### Adjustment of the Young's modulus of AlN (wurtzite) through the share of Al replaced by Ga

Runs at different values of the share of Al replaced by Ga were performed with r2SCAN in VASP in order to bring the Young's modulus of AlN (wurtzite) to 311.1 GPa, within 3.0 GPa. Runs are possible at 0, 25, 50, 75 and 100 % only, and no other settings were considered.

At 100 %, a value of 284.1 GPa is obtained. With the first run placed at the extreme setting and its value too low, all remaining candidates lay on one side. Of these, 50 % was calculated next and yielded 303.3 GPa. A straight line through the last two results reaches the target at about 30 %. The nearest available setting, 25 %, gives 317.4 GPa. Neither 25 % nor 50 % gives a result within the tolerance of the target, although these neighbouring settings bracket 311.1 GPa. The closest result is that of 25 %, 317.4 GPa. By linear interpolation, the target would be reached at about 36 %.

In the following table, every run described above is reported in the order of execution.

\begin{tabular}{lr}
\hline
share replaced (\%) & Young's modulus (GPa) \\
\hline
100 & 284.1 \\
50 & 303.3 \\
25 & 317.4 \\
\hline
\end{tabular}